## The share of Ga replaced by In at which Ga2SbAs (P-4m2) reaches the wanted density

In this part we want to find the share of Ga replaced by In at which the density of Ga2SbAs (P-4m2) reaches 5.59 g/cm³, within 0.01 g/cm³. To answer this we ran calculations with PET-MAD-S 1.6 in UPET 0.3.1. The calculations could be done at 0, 25, 50, 75 and 100 % only.

The run at 0 % comes out at 5.41 g/cm³. The value from the first run, at the extreme setting, was too low. With only one direction left to go, we moved on to 50 %. This run gave 5.53 g/cm³. Drawing a straight line through the last two results puts the target near 75 %, so we ran the closest available setting, 75 %, and got 5.58 g/cm³. That is within the tolerance, so the search stops here.